Matching a target bulk modulus within crystals of four elements

The task is to find, among 10 crystals of four elements, one with a bulk modulus of 60 GPa, to within 6 GPa. Each candidate needs its own GFN1-xTB calculation in tblite. The table below lists the volume per atom of each candidate, taken from earlier calculations.

```
candidate    structure  volume per atom (Å³)
Ti2VCN2             C2                 8.707
HfSi4PbN8           P1                12.082
Al6SbAsP4         C222                21.937
LiZr4CuS8        F-43m                20.270
Ga2InAs2P        I-4m2                24.177
Al3Ga2InP6        P31m                22.400
AlGaInAs3         P3m1                23.908
ZrSi4GeN8        F-43m                 9.767
Si8GeSnC10          P1                11.523
Co2Ni2Si3Ge         Pm                12.930
```

Among crystals of four elements, those with a larger volume per atom mostly have a lower bulk modulus in earlier results, and this guides our choice.

1. First you compute Si8GeSnC10 and get 195 GPa.
2. Too high, so you choose Ga2InAs2P, whose volume per atom is larger at 24.177 Å³. The calculation gives 63 GPa.

The value is close enough to 60 GPa, so this crystal is the answer.